This experiment determines, with WC in GPAW, the biaxial strain in the (110) plane at which Ge (diamond) has a mean nearest-neighbour distance within 0.0020 Å of 2.4817 Å. Calculations can be carried out at the following settings only: -1.5, 0, +1.5 and +3 %.

First setting: +3 %. Result: 2.4864 Å.

The current result is too high. It is known that stretching a crystal usually moves its atoms apart, so the search moves to +1.5 %, where the value is 2.4740 Å. At this point the search stops without success. The results for the adjacent settings +1.5 % and +3 % lie on either side of the target of 2.4817 Å, but neither is within the tolerance. Setting +3 % is the closer, with 2.4864 Å. Drawing a straight line between the two results gives about +2.4 % for the target.